Calculations with r2SCAN+D4 in the unnamed code, carried out for one candidate at a time, are used to find which of 10 crystals that contain aluminium has a formation energy of -1.64 eV/atom within 0.08 eV/atom.

The table below lists the volume per atom of each candidate, taken from earlier calculations.

| candidate | volume per atom (Å³) |
|---|---|
| Zn2AlAgS3O (Cm) | 17.81 |
| AlGa2InO6 (Cm) | 10.95 |
| AlGa2Tl3TeSe5 (Cm) | 28.88 |
| Zn2AlAgSO3 (Cm) | 13.67 |
| Al2GaSbAs2 (P3m1) | 24.71 |
| AlAgS2 (P6_3/mmc) | 19.39 |
| AlCl3 (C2/m) | 22.37 |
| NaAlO2 (R-3m) | 9.31 |
| AlGaTeSe (P3m1) | 27.89 |
| AlGa4InAs6 (R3) | 23.38 |

Earlier results for crystals that contain aluminium show that those with a larger volume per atom mostly have a higher formation energy. This trend guides the choice of candidates.

The search begins with Zn2AlAgS3O, whose formation energy comes out as -1.17 eV/atom. Since the result is too high, Zn2AlAgSO3 is chosen next for its smaller volume per atom (13.67 Å³). Its calculation yields -1.60 eV/atom. With its result inside the tolerance, this crystal is the one sought, and no further candidates are examined.